The goal is a minimum direct gap of 1.903 eV for WMoS4 (single layer), within 0.010 eV. We change the biaxial strain in its plane and calculate the minimum direct gap with r2SCAN, using VASP 6.6.1. Pick the setting from this list: -1, -0.5, 0, +0.5 and +1 %. Other values cannot be run.

First we calculate at +0.5 %. This gives 1.757 eV.

Too low. With only one run, the direction is unknown. So we try -0.5 % next and get 1.877 eV.

That was the right direction, but we are not there yet. Next we run at -1 %. It gives 1.938 eV.

The target 1.903 eV lies between the results for -1 % and -0.5 %. These two settings are neighbours. Neither result is within the tolerance. The closest is -0.5 %, with 1.877 eV. A straight line between the two results reaches the target at about -0.71 %.